Finding the pressure that gives ReMo3S8 (P-6m2) a set volume per atom

r2SCAN+D3(BJ)-ATM calculations in the unnamed plane-wave code are used to find the pressure at which ReMo3S8 (P-6m2) has a volume per atom of 16.75 Å³, to within 0.10 Å³. Only the settings 0, 1.5, 3 and 6 GPa are open for runs.

At 0 GPa the calculation gives 18.09 Å³. So far the result is too high. Because pressure lowers the volume per atom, the search moves to 3 GPa. The result there is 17.08 Å³. Right direction, not far enough. Next at 6 GPa: 16.44 Å³. Result of the search: no suitable setting. The neighbouring settings 3 GPa and 6 GPa give results on either side of 16.75 Å³, both outside the tolerance. 6 GPa comes closest, with 16.44 Å³. On a straight line between the two results, 16.75 Å³ is reached at about 4.5 GPa.